For AlGa2In3P6 (Pm), the pressure is sought that gives a lattice parameter a of 5.66 Å to within 0.01 Å. Each setting is evaluated with r2SCAN in VASP 6.6.1. Because the runs were restricted to 0, 1.5, 3 and 6 GPa, intermediate settings are not considered here.

The search begins at 0 GPa, where the result is 5.69 Å. It is known that pressure usually shortens the lattice parameters. With the current value too high, the search therefore continues at 1.5 GPa, where the result is 5.65 Å. In total two runs were needed, as this result falls within the tolerance. By interpolation between the runs, the value of exactly 5.66 Å corresponds to about 1.13 GPa.